**Finding the pressure that gives Ta3Re7 (P3m1) the wanted lattice parameter a**

Calculations with VASP 6.6.1 at the PBEsol level are employed to determine the pressure at which the lattice parameter a of Ta3Re7 (P3m1) equals 2.763 Å within 0.001 Å. It should be kept in mind that the available settings are limited to 0, 2, 4 and 6 GPa.

A calculation at 0 GPa provides the starting value of 2.774 Å. The result so far was too high, and since pressure usually shortens the lattice parameters, the next run used 4 GPa, which gave 2.763 Å. This lies within the tolerance, and the search ended there.